Which of 12 crystals of space group P4/nmm reaches an effective hole mass of 0.84 mₑ, within 0.03 mₑ? r2SCAN+rVV10 calculations in VASP test one candidate at a time. Earlier calculations give the band gap of each candidate:

| candidate | band gap (eV) |
|---|---|
| BaZrN2 | 1.42 |
| MgSnS2 | 0.72 |
| SnPbBr4 | 1.43 |
| MgSnSe2 | 0.47 |
| MgPbO2 | 2.27 |
| GeO | 1.01 |
| BiClO | 2.99 |
| SrSnBr4 | 2.85 |
| CdSnO2 | 1.01 |
| LaHS | 0.33 |
| LuHS | 0.66 |
| SnPbF4 | 3.61 |

Earlier results for crystals of space group P4/nmm show that a larger band gap mostly goes with a larger effective hole mass, which guides the choice.

First candidate: SnPbBr4, with an effective hole mass of 1.10 mₑ. To come down, the next choice is MgSnS2, whose band gap of 0.72 eV is smaller. It gives 1.17 mₑ. Moving away from the target, MgSnS2 shows that band gap is not the only factor. The search goes on. To come down, the next choice is LaHS, whose band gap of 0.33 eV is smaller. It gives 0.50 mₑ. A straight line through the two latest results reaches the target at a band gap of about 0.53 eV. Next is MgSnSe2, the closest left at 0.47 eV, giving 0.86 mₑ. This crystal is the one the search was looking for.